The task was to find which of 16 crystals that contain niobium has a formation energy of -2.08 eV/atom, within 0.10 eV/atom. The formation energy was calculated for one candidate at a time with PBE in VASP.

Known values of the mean atomic mass for the candidates are tabulated below.

| candidate | structure | mean atomic mass (u) |
|---|---|---|
| HfNbGe2O8 | I-4m2 | 45.4 |
| HfTi2TaNb2N6 | Pmm2 | 60.4 |
| Nb4Mn5Mo6 | P4_2/mnm | 81.5 |
| NbMoCN | P4/mmm | 53.7 |
| TaNb2CO2 | Cm | 68.5 |
| TaNbP2 | Pmm2 | 84.0 |
| Nb2WGe6 | C222 | 89.5 |
| HfNbC2 | Imma | 73.9 |
| YMg2NbO6 | Cc | 32.6 |
| Nb2GeC | R-3m | 67.6 |
| Ca2ZrNbO6 | I4/m | 36.0 |
| TiTaNbC3 | P-3m1 | 59.6 |
| NbZn3 | Cu3Au type | 72.3 |
| KNb2BiO6 | Pmm2 | 53.0 |
| Nb4BPO2 | P-3m1 | 55.7 |
| TaNb2CN2 | C2/m | 67.8 |

Previous results for crystals that contain niobium had shown that a higher mean atomic mass was mostly accompanied by a higher formation energy, and the next pick was based on this.

NbZn3 was calculated first. Its formation energy came out at -0.15 eV/atom.

To bring the value down, a lower mean atomic mass was needed. Ca2ZrNbO6, at 36.0 u, was calculated and returned -3.01 eV/atom.

The last two results, joined by a straight line, indicated a mean atomic mass of roughly 47.8 u. The next candidate was HfNbGe2O8 (45.4 u), giving -2.24 eV/atom.

Drawing a straight line through the last two points gave a mean atomic mass of about 47.4 u. KNb2BiO6, with 53.0 u, was nearest among those left and yielded -2.14 eV/atom.

This crystal fulfilled the target, -2.08 eV/atom, and the search ended after four runs.